Goal: find the pressure at which the mean nearest-neighbour distance of MgSn5O6 (Cm) equals 2.106 Å to within 0.002 Å. Method: PBE+D3(BJ) calculations in VASP 6.6.1. Runs can be done at 0, 3, 6 and 9 GPa, and at no other setting.

Run 1 is at 0 GPa and gives 2.130 Å. At this point the result is too high. It is known that pressure usually brings the atoms closer together. Applying this, the next setting is 6 GPa, and the run gives 2.106 Å. The target is reached at 6 GPa, where the result is 2.106 Å. This required two runs.